## Searching among films with (11-20) faces that contain oxygen for a crystal with a chosen electron affinity

Which of 12 films with (11-20) faces that contain oxygen has an electron affinity of 4.77 eV, to within 0.10 eV? The electron affinity is calculated for one candidate after another with HSE06@PBE in GPAW. Relaxation of the structures had been done with PBEsol before this step.

Each candidate's band gap, taken from earlier calculations, appears in the following table.

| candidate | crystal structure | film | band gap (eV) |
|---|---|---|---|
| Li2NbBiO6(11-20) | R-3 | 7.8 Å | 2.552 |
| Zn5Cd3Hg2O10(11-20) | – | 8 Å, Hg at the surface | 2.298 |
| LiNbO3(11-20) | R-3 | 7.8 Å | 5.699 |
| GaInO3(11-20) | R3c | 10.5 Å | 2.987 |
| LiAlO2(11-20) | R-3m | 5.6 Å | 5.136 |
| NaNbO3(11-20) | R3c | 11.0 Å | 4.423 |
| InAgGe2O6(11-20) | R-3 | 5.2 Å | 2.492 |
| AlGaO3(11-20) | R-3 | 9.8 Å | 4.080 |
| Mg2Zn2Se3O(11-20) | – | 8 Å, O at the surface | 3.231 |
| MgCd2O3(11-20) | P3m1 | 6.9 Å | 2.356 |
| NaLaO2(11-20) | R-3m | 7.3 Å | 3.717 |
| AlInO3(11-20) | R3m | 6.5 Å | 3.295 |

Guiding the choice is a rule from earlier results for films with (11-20) faces that contain oxygen: as band gap rises, electron affinity mostly falls.

A first calculation on InAgGe2O6(11-20) yields 4.48 eV. The value lies below the target. A candidate with a smaller band gap is needed. Zn5Cd3Hg2O10(11-20), at 2.298 eV, gives 5.02 eV. Too high. Next is MgCd2O3(11-20), whose band gap of 2.356 eV is larger, with a result of 4.50 eV. With three runs completed, the search comes to an end without finding the wanted crystal. Both the results and the rule behind the search point to a band gap between 2.298 eV and 2.356 eV. Among the candidates not yet computed, none has a value in that interval. The best result remains Zn5Cd3Hg2O10(11-20)'s, with 5.02 eV.